Target: a minimum direct gap of 6.4 eV, within 0.2 eV. Candidates: 14 crystals that contain oxygen. Method: GLLB-SC in GPAW, one candidate per run. Before these calculations, all structures had been relaxed with PBEsol.

Below, each candidate appears with its known mean atomic mass.

| candidate | mean atomic mass (u) |
|---|---|
| Al2O3 (R-3c) | 20.39 |
| Si3GeO8 (C2/m) | 23.74 |
| Si3GeO8 (P-4) | 23.74 |
| AlGa2InO6 (P-3m1) | 37.72 |
| InHO2 (Pmn2_1) | 36.96 |
| WMoPb2O8 (I-4) | 68.52 |
| Al2O3 (C2/m) | 20.39 |
| SiO2 (C2) | 20.03 |
| ZrHfGeSnO8 (Pm) | 49.09 |
| CsAgO (I4/mmm) | 85.59 |
| GeCN2O (P2_1) | 25.73 |
| ScAlGaInO6 (R3) | 35.25 |
| GeO2 (P3_221) | 34.88 |
| TiO2 (Fd-3m) | 26.62 |

Among crystals that contain oxygen, those with a higher mean atomic mass mostly have a smaller minimum direct gap, according to earlier results. The search uses this trend.

We start with ZrHfGeSnO8. It gives 4.3 eV. Since this is too low, a crystal with a lower mean atomic mass is taken next: TiO2, with a mean atomic mass of 26.62 u, which gives 5.8 eV. Below the target, the search moves to a lower mean atomic mass and takes Al2O3 (C2/m) (20.39 u). This gives 8.2 eV. By a straight line through the last two points, the target lies near a mean atomic mass of 25.06 u. We take GeCN2O, with 25.73 u, and obtain 6.1 eV. Since the value is too low, we try Si3GeO8 (C2/m). Its mean atomic mass of 23.74 u is lower. The result is 6.4 eV. The result is close enough to 6.4 eV, so this is the crystal looked for.